**Which of the crystals that contain selenium has the required Fermi velocity?**

Which of 12 crystals that contain selenium has a Fermi velocity of 2.3 ×10⁵ m/s, to within 0.1 ×10⁵ m/s? The Fermi velocity is calculated with LDA in SIESTA 5.4.2, one candidate at a time. The crystal structures had been relaxed beforehand with PBE+D3(BJ). Each candidate's mean atomic mass is available in advance, and the values are set out below.

| candidate | mean atomic mass (u) |
|---|---|
| NbSeS (R3m) | 68.0 |
| VSe2 (CdI2 type) | 69.6 |
| NiTeSe (P3m1) | 88.4 |
| NiPtSe2 (R3m) | 102.9 |
| SnTeSe (P3m1) | 108.4 |
| GaAuSeS (Pmm2) | 94.4 |
| TiSeS (R3m) | 53.0 |
| HfTeSe (P3m1) | 128.4 |
| TaSeS (R3m) | 97.3 |
| PtSeS (P3m1) | 102.0 |
| Cu2TeSe (Pmm2) | 83.4 |
| ZrTeSe (P3m1) | 99.3 |

Earlier results for crystals that contain selenium show that those with a higher mean atomic mass mostly have a higher Fermi velocity. We use this to guide the choice. We begin with HfTeSe, and its Fermi velocity is found to be 4.2 ×10⁵ m/s. To bring the value down, we move to NiPtSe2, whose mean atomic mass of 102.9 u is lower. Its result is 5.6 ×10⁵ m/s. Contrary to the rule of thumb, NiPtSe2 takes us further from the target. Clearly the mean atomic mass does not settle the matter alone, and we continue. To bring the value down, we move to NbSeS, whose mean atomic mass of 68.0 u is lower. Its result is 2.3 ×10⁵ m/s. This crystal is therefore the one we wanted, found after three runs.